Searching crystals that contain sulfur for a given effective hole mass

There are 9 candidates, all crystals that contain sulfur. The goal is an effective hole mass of 0.60 mₑ, with a tolerance of 0.02 mₑ. Calculations use PBEsol in CP2K 2026.2, one crystal at a time.

The table lists the minimum direct gap for each candidate. The values come from earlier calculations.

\begin{tabular}{lrr}
\hline
candidate & structure & minimum direct gap (eV) \\
\hline
ScAl2InS6 & R3 & 2.084 \\
Pt2Sn2SeS7 & Cm & 0.825 \\
CaSnS2 & R-3m & 1.139 \\
LiNbS2 & P6\_3/mmc & 1.635 \\
GePbTeS & R3m & 0.428 \\
LiSbS2 & R3m & 1.402 \\
Cd2Pb6Se5S3 & Pm & 0.323 \\
LuScS3 & R-3c & 1.363 \\
LiGaS2 & I-42d & 2.863 \\
\hline
\end{tabular}

Earlier results for crystals that contain sulfur show a trend. Those with a larger minimum direct gap mostly have a larger effective hole mass. This guides the choice.

CaSnS2 is calculated first. It gives 0.29 mₑ. Too low. ScAl2InS6, with a larger minimum direct gap of 2.084 eV, comes next. It yields 1.03 mₑ. A straight line through the last two results points to a minimum direct gap of roughly 1.535 eV. Among those left, LiNbS2 is nearest with 1.635 eV. Its result is 0.60 mₑ. This is the crystal sought. The search ends.